The lattice parameter a of Cu2O (Pn-3m) is to reach 4.575 Å, within 0.040 Å, by choice of the share of Cu replaced by Ag. Runs use r2SCAN in the unnamed code. No settings other than 0, 25, 75 and 100 % are available for runs.

The first run, at 75 %, gives 4.668 Å. The result lies above the target, and a single run gives no direction. The run at 25 % gives 4.469 Å. No setting meets the tolerance. The target of 4.575 Å lies between the results for the neighbouring settings 25 % and 75 %, but neither is close enough. The closer is 75 %, with 4.668 Å. A straight line between the two reaches the target at about 52 %.